### Tuning the minimum direct gap of SrTiN2 (P4/nmm) by pressure

Using Quantum ESPRESSO 7.5 with PBEsol, runs at several values of the pressure are made until the minimum direct gap of SrTiN2 (P4/nmm) is within 0.009 eV of 0.600 eV. Runs are available only at the following settings: 0, 5, 10, 15 and 20 GPa.

The first calculation is done at 0 GPa and comes out at 0.719 eV. Since the first value, taken at one end of the available settings, was too high, the remaining candidates all lie on a single side. Next comes 5 GPa, and it gives 0.671 eV. Going the same way a bit further, the run at 15 GPa gives 0.578 eV. The target lies between the results at 5 GPa and 15 GPa, so the next run is at 10 GPa, between the two. It gives 0.624 eV. Here the search runs out of settings. The result for 10 GPa and the result for 15 GPa sit on either side of 0.600 eV, but neither is within the tolerance. Of the two, 15 GPa comes closest with 0.578 eV. Joining the two results with a straight line reaches 0.600 eV near 12.6 GPa.